This search covers 14 crystals that contain niobium. The target is a Debye temperature of 442 K, with a tolerance of 20 K, and I calculate the candidates singly with PET-OMAD-S in UPET 0.3.1. The table below gives the mean nearest-neighbour distance of each candidate, as known from earlier calculations.

```
candidate,structure,mean nearest-neighbour distance (Å)
ZrTa3Nb4N8,P3m1,2.188
Ti3NbH8,Pm-3m,1.905
Ta2Nb4N3,C2/m,2.140
NbAl2C3,Immm,2.150
TaNbTe8,P422,2.870
TiNb2C3,Immm,2.186
NbAsP,Cm,2.516
HfNbB4,Pmmm,2.009
NbW2Mo,C2/m,2.737
Nb3W,Fm-3m,2.806
Li2TaNbO6,R-3,1.982
MgHf2Nb,Pmm2,2.986
Nb2VB6,R-3m,1.956
TaNbRuW,F-43m,2.742
```

Among crystals that contain niobium, earlier results show that a larger mean nearest-neighbour distance mostly goes with a lower Debye temperature. I let this guide which candidate to try.

The first calculation, for Nb2VB6, gives 886 K. The value is above the target. I therefore chose NbW2Mo, with its larger mean nearest-neighbour distance of 2.737 Å, and got 336 K. From a linear estimate over the last two runs, the mean nearest-neighbour distance should be about 2.586 Å. The closest remaining candidate is NbAsP at 2.516 Å, which gives 454 K. With this result, I have found the crystal I was looking for, after three runs.